Sought: a crystal among 10 crystals that contain cadmium whose maximum zone-centre phonon frequency without LO shift is 288.98 cm⁻¹, within 4.00 cm⁻¹. The maximum zone-centre phonon frequency without LO shift is obtained with PBE in GPAW, for one candidate at a time.

Earlier calculations provide the volume per atom of every candidate. The values are shown below.

| candidate | structure | volume per atom (Å³) |
|---|---|---|
| CdPbS2 | P3m1 | 30.541 |
| Cd2HgSeS2 | P3m1 | 27.464 |
| KCdCl3 | cubic perovskite | 28.798 |
| MnCdSe2 | P3m1 | 27.630 |
| CdPbAs2 | P-4m2 | 30.921 |
| CdCuS2 | P-4m2 | 21.613 |
| Cd4Te3Se | P3m1 | 34.268 |
| LiCdAg2 | Heusler | 17.970 |
| Cd3SeS2 | P3m1 | 27.065 |
| CdF2 | fluorite | 13.656 |

The choice was guided by earlier results for crystals that contain cadmium, in which the maximum zone-centre phonon frequency without LO shift is mostly lower where the volume per atom is larger. The calculation for the first candidate, Cd2HgSeS2, yields 271.15 cm⁻¹. Since the value is too low, a candidate with a smaller volume per atom is chosen. Cd3SeS2 (27.065 Å³) gives 277.85 cm⁻¹. A crystal with a smaller volume per atom is required, as the last value is too low. CdCuS2, whose volume per atom is 21.613 Å³, yields 278.16 cm⁻¹. With the result too low, LiCdAg2 is taken next, as its volume per atom of 17.970 Å³ is smaller. It gives 287.46 cm⁻¹. The target 288.98 cm⁻¹ is thereby met, so this crystal was taken as the one looked for.